Out of 9 crystals that contain indium, the goal is one with a net spin moment per atom of 0.68 μB, within 0.04 μB. Candidates are calculated one after another with PBE in Quantum ESPRESSO.

Previous calculations have already provided the density of states near the Fermi level of all candidates, as shown here:

```
candidate	structure	DOS within 0.2 eV of the Fermi level (states/eV per atom)
Mn6InGeC2	P4/mmm	0.8
InCoO3	P6_3/mmc	0.6
InNiO3	P4mm	0.4
MnInNi2	Heusler	0.7
AlInCoCu	P4mm	0.3
InCoAgPd3	P3m1	1.0
InNi3	Cu3Au type	1.0
TiIn3O6	R3	0.3
Mn3InC	Pm-3m	1.0
```

What helps in picking candidates is that, for crystals that contain indium, earlier results mostly pair a higher density of states near the Fermi level with a larger net spin moment per atom. Starting with MnInNi2, the result is 1.06 μB. To bring the value down, the next candidate needs a lower density of states near the Fermi level. That is InNiO3, with 0.4 states/eV per atom, which gives 0.09 μB. Fitting a straight line to the last two results gives a density of states near the Fermi level of about 0.6 states/eV per atom. The remaining candidate closest to that is InCoO3 (0.6 states/eV per atom), and it comes out at 0.34 μB. So the search ends without a hit. Going by the results so far and the rule that guided the search, the crystal we want should have a density of states near the Fermi level between 0.6 states/eV per atom and 0.7 states/eV per atom, but none of the candidates left untried falls in that window. The closest we got was InCoO3's, at 0.34 μB, after three runs.